Our task concerns Sn3Te2Se (I4/mmm). We look for the pressure at which its lattice parameter a is 4.38 Å, within 0.01 Å. The calculations use SevenNet-0 and run in SevenNet. Only the following settings can be chosen for a run: 0, 1, 2, 3 and 4 GPa.

We begin at 0 GPa. The first run gives 4.46 Å. The current value is too high. Here the physics helps, since pressure usually shortens the lattice parameters. The next setting is therefore 1 GPa. It gives 4.42 Å. From the last two runs, a linear estimate gives about 2.0 GPa. The nearest available setting is 2 GPa. It yields 4.38 Å. This value lies within the tolerance. The search ends after three runs.